# Which of the crystals that contain oxygen has the wanted Young's modulus

The question is which of 8 crystals that contain oxygen has a Young's modulus of 104.9 GPa to within 6.0 GPa. The Young's modulus is obtained candidate by candidate from r2SCAN+D4 calculations in the unnamed code.

For reference, the table lists the mean nearest-neighbour distance of each candidate, taken from earlier calculations.

```
candidate,structure,mean nearest-neighbour distance (Å)
CsSe2O6,Fd-3m,1.9831
LuGaO3,R-3,1.9943
CsS2O6,R-3m,1.8196
ZnCdO2,P3m1,2.0097
Zn2AlGa2InO8,C2/m,1.9614
GaInCu2O4,P-6m2,1.8976
Al2GaInO6,R3,1.9123
MgZn3Cd2O6,P31m,1.9863
```

Among crystals that contain oxygen, a larger mean nearest-neighbour distance has mostly gone together with a lower Young's modulus in earlier results. This trend, which we apply only within crystals that contain oxygen, guides our choice. The first candidate is Zn2AlGa2InO8, whose Young's modulus comes out at 223.9 GPa. That is too high, so the next candidate should have a larger mean nearest-neighbour distance: ZnCdO2, with 2.0097 Å, which gives 66.8 GPa. A linear estimate based on the last two results gives a mean nearest-neighbour distance of about 1.9980 Å, and LuGaO3, with 1.9943 Å, is closest among the remaining candidates. Its result is 192.1 GPa. After three runs, the search stops without finding the crystal it was meant to find. The rule behind the search and the values obtained so far place the wanted mean nearest-neighbour distance between 1.9943 Å and 2.0097 Å, but no remaining candidate has a mean nearest-neighbour distance in that range. Of the crystals computed, ZnCdO2 came closest, with 66.8 GPa.